# Choosing the biaxial strain in the (100) plane that gives GeO2 (rutile) a wanted band gap

We look for the biaxial strain in the (100) plane at which GeO2 (rutile) has a band gap of 2.052 eV. A deviation of up to 0.040 eV is accepted. The calculations use optB88-vdW in VASP. All structures had already been relaxed with PBEsol. This is a different method from the one used for the values. The available settings are limited to -3.6, -2.4, -1.2 and 0 %.

The search starts at -3.6 %. The result is 2.405 eV.

With the starting setting at the edge of what is available and its result above the target, the search can only proceed in one direction. It moves to -1.2 %, where the calculation returns 1.754 eV.

Drawing a straight line through the last two results gives about -2.3 % for the target. The nearest setting available is -2.4 %. It yields 2.069 eV.

That meets the target of 2.052 eV. No further runs are needed.

The following table collects every run described so far. The rows follow the order of the calculations.

\begin{tabular}{lr}
\hline
strain (\%) & band gap (eV) \\
\hline
-3.6 & 2.405 \\
-1.2 & 1.754 \\
-2.4 & 2.069 \\
\hline
\end{tabular}